The question is at which thickness of a film with (10-10) faces the ionisation energy of AlAs (wurtzite) reaches 5.867 eV, within 0.010 eV. Calculations with LAK in VASP 6.6.1 answer it. The structures used here come from an earlier relaxation with r2SCAN. The permitted settings are 3.5, 6.9, 10.4 and 13.9 Å. Runs at other settings are not possible.

The search starts at 6.9 Å. The value there is 5.696 eV. The result is too low. A second point is needed to find the direction. At 10.4 Å the value is 5.646 eV. The last change made matters worse. The setting 3.5 Å lies on the other side. It yields 5.869 eV. This is close enough to the target. No further runs are needed.